Our question is simple to state: what pressure brings the density of Hf2WSiO8 (P3m1) to 3.851 g/cm³, to within 0.020 g/cm³? Calculations with PBEsol in Quantum ESPRESSO will tell us. Runs are available at 0, 2, 4 and 8 GPa and at no other settings.

We start at 0 GPa and get 3.787 g/cm³.

A value that is too low can be corrected with some basic physics: pressure raises the density. So we move to 2 GPa. This gives 3.865 g/cm³.

This is close enough: 2 GPa gives 3.865 g/cm³, so the target of 3.851 g/cm³ is met after two runs.

An interpolation between the runs puts the exact target of 3.851 g/cm³ at about 1.64 GPa.